### Matching a required density within a set of crystals of space group Amm2 that contain oxygen

Which of 12 crystals of space group Amm2 that contain oxygen has a density of 6.0 g/cm³, within 0.1 g/cm³? Candidates were calculated one at a time using LDA in SIESTA.

The mean atomic mass of each candidate was already known and is listed below.

```json
[
  {"candidate": "Sn3PbO4", "mean atomic mass (u)": 78.42},
  {"candidate": "BaSrZr2O6", "mean atomic mass (u)": 50.34},
  {"candidate": "TaNbSbAsO10", "mean atomic mass (u)": 45.04},
  {"candidate": "NaNbO3", "mean atomic mass (u)": 32.78},
  {"candidate": "LiNbO3", "mean atomic mass (u)": 29.57},
  {"candidate": "TaNbO5", "mean atomic mass (u)": 50.55},
  {"candidate": "MgZnGe4O10", "mean atomic mass (u)": 33.76},
  {"candidate": "RbNbO3", "mean atomic mass (u)": 45.27},
  {"candidate": "Nb2SbO7F", "mean atomic mass (u)": 39.87},
  {"candidate": "KNbO3", "mean atomic mass (u)": 36.00},
  {"candidate": "Al4SiSnO10", "mean atomic mass (u)": 25.92},
  {"candidate": "MgZn2CdO4", "mean atomic mass (u)": 41.43}
]
```

Previous results for crystals of space group Amm2 that contain oxygen had shown that a higher mean atomic mass was mostly accompanied by a higher density, and the next pick was based on this.

The search started with Al4SiSnO10, which gave 4.3 g/cm³.

The value was below the target. TaNbO5 followed, with a higher mean atomic mass of 50.55 u, and yielded 6.2 g/cm³.

A linear estimate from the last two results placed the target near a mean atomic mass of 47.96 u. The closest remaining candidate, BaSrZr2O6 at 50.34 u, returned 6.0 g/cm³.

The result met the target of 6.0 g/cm³ within the tolerance, so this was the crystal being sought.